The thickness of a film with (001) faces at which the minimum direct gap of MgTa2O6 (P4_2/mnm) comes to 2.739 eV, within 0.020 eV, is sought. Calculations were performed with PBEsol in Quantum ESPRESSO 7.5. No settings other than 4.6, 9.2, 13.8 and 18.4 Å were considered in the calculations.

The first run, at 13.8 Å, gives 2.698 eV. This is too low, and the direction cannot be told from one run, so a second run is made at 18.4 Å, giving 2.747 eV. This value lies within the tolerance, so the search was concluded after two runs.